# Finding the right biaxial strain in the (0001) plane for a target minimum direct gap of W4Te5Se3 (P3m1)

At what biaxial strain in the (0001) plane is the minimum direct gap of W4Te5Se3 (P3m1) equal to 0.702 eV, within 0.010 eV? We settle this with rev-vdW-DF2 calculations in Quantum ESPRESSO. Keep in mind that the runs are limited to -0.8, 0, +0.8 and +1.6 %.

The first run, at -0.8 %, gives 0.969 eV. We started at the edge of the range and landed too high. From here the search can only go one way, so we try 0 %. This gives 0.872 eV.

The last two runs, joined by a straight line, point to roughly +1.40 %. We take +1.6 %, the nearest option, which gives 0.696 eV. That is within the tolerance, so the search ends here after three runs.